This section finds, by PBE calculations in SIESTA 5.4.2, the biaxial strain in the (001) plane at which the minimum direct gap of ZrHfSiGeO8 (I-4) comes within 0.02 eV of 3.86 eV. Calculations are available only at -1.6, -0.8, 0, +0.8 and +1.6 %.

An initial calculation at 0 % gives 4.10 eV. The value exceeds the target. One run does not show which way to go, so the next is at -1.6 %, giving 4.32 eV. The straight line through the previous two results meets the target at roughly +1.75 %, so the next run is at +1.6 %, the closest setting available. It gives 3.85 eV. The deviation from the target 3.86 eV is within the tolerance, so the search stops here.